A band gap of 2.2 eV, within 0.1 eV, is the target of this search among 9 crystals that contain silver. For each candidate, the band gap is obtained from a separate HSE06 calculation in VASP. The geometries are those obtained from an earlier relaxation with PBEsol. The mean atomic mass of each candidate is already known and is listed in the following table.

| candidate | structure | mean atomic mass (u) |
|---|---|---|
| YAgTe2 | P-42_1m | 112.99 |
| CsAg2I3 | Cmcm | 121.56 |
| AgAu | R-3m | 152.42 |
| Ag2HgSnSe4 | I-42m | 106.37 |
| LiAg2Br3 | Cmmm | 77.07 |
| Ag2HgSnSe3S | Cm | 100.50 |
| Al2CuAgSe4 | I-4 | 67.66 |
| NaAgI2O6 | Pc | 48.07 |
| CsK3Ag4O4 | Imm2 | 62.14 |

For crystals that contain silver, it is known from earlier results that a higher mean atomic mass is mostly accompanied by a smaller band gap. This trend is used to select the next candidate.

For Ag2HgSnSe3S, the first candidate, the calculated band gap is 0.5 eV.

The last result falls short of the target. A candidate with a lower mean atomic mass is therefore calculated: CsK3Ag4O4 (62.14 u), which yields 2.9 eV.

A linear estimate from the last two results places the target near a mean atomic mass of 73.33 u. The closest remaining candidate is LiAg2Br3, at 77.07 u, which yields 2.2 eV.

This crystal is therefore accepted as the one looked for, and the search is concluded.